For Al2Ga6Te3Se3S2 (Pm), the task is to find the pressure at which the volume per atom comes to 22.447 Å³, give or take 0.200 Å³. The runs were done with MACE-MPA-0+D3(BJ) in MACE 0.3.16. Since the calculations can only be done at 0, 1.5, 3, 4.5 and 6 GPa, the question really comes down to which of these settings gets closest.

At 4.5 GPa, the starting point, the result is 22.942 Å³. The current result is too high, and pressure lowers the volume per atom. Putting those two together, the next setting to try was 6 GPa. It gave 22.356 Å³. That is within the tolerance, so the search stops here.